Which strain along [11-20] under uniaxial stress brings CuCl (wurtzite) to the set mean nearest-neighbour distance

This search looks for the strain along [11-20] under uniaxial stress that brings the mean nearest-neighbour distance of CuCl (wurtzite) to 2.3332 Å, within 0.0006 Å, using PBE in GPAW. Calculations are available at -3, -2, -1 and 0 % and at no other settings.

The first run, at 0 %, gives 2.3410 Å. Stretching a crystal usually moves its atoms apart. With the current value too high, that points to -1 %, which gives 2.3371 Å. Drawing a straight line through the last two results puts the target near -2.0 %. Next run at -2 %, the nearest available, gives 2.3329 Å. This is within the tolerance, so the search ends.